The task is to find the biaxial strain in the (010) plane that brings the strain normal to the plane of NiCu8Ag6Pt (Pm) to -1.76 % within 0.20 %. I use PET-OMAD-S in UPET for each run. Runs are only possible at -2.4, -1.2, +1.2 and +2.4 %.

The first run, at -1.2 %, gives 1.17 %.

So far the value is too high. From physics, a crystal that is stretched in a plane usually gets thinner across it. I therefore continue with +1.2 %, and the result is -1.01 %.

I draw a straight line through the last two results. It meets the target near +2.0 %, so I run at +2.4 %, the closest setting, and get -1.85 %.

This is within the tolerance, so the search ends here after three runs.